# Share of Pd replaced by Pt and the density of Ni4Pd (R-3m)

At which share of Pd replaced by Pt does the density of Ni4Pd (R-3m) reach 9.47 g/cm³, within 0.10 g/cm³? Calculations with PBE in the unnamed plane-wave code answer this question. Runs are restricted to 0, 33.3, 66.7 and 100 %, and no intermediate settings can be computed.

The search begins at 33.3 %, which gives 10.24 g/cm³. Too high so far. A single run cannot show the direction, so the next run is at 0 %, which gives 9.47 g/cm³. With this, the search is complete after two runs.